For GaInSe2 (single layer), we search for the share of Ga replaced by Al that gives a lattice parameter a of 3.9002 Å within 0.0005 Å. The runs use PET-MAD-S 1.6 in UPET. Calculations are available only at 0, 33.3, 66.7 and 100 %.

We start at 100 %. This gives 3.8911 Å. The search began at an end of the available settings. That result falls short of the target. The next candidate is 66.7 %, on the only side left. It yields 3.8976 Å. Still short of the target. A run further on, at 33.3 %, yields 3.9004 Å. The tolerance is met, and the search ends here.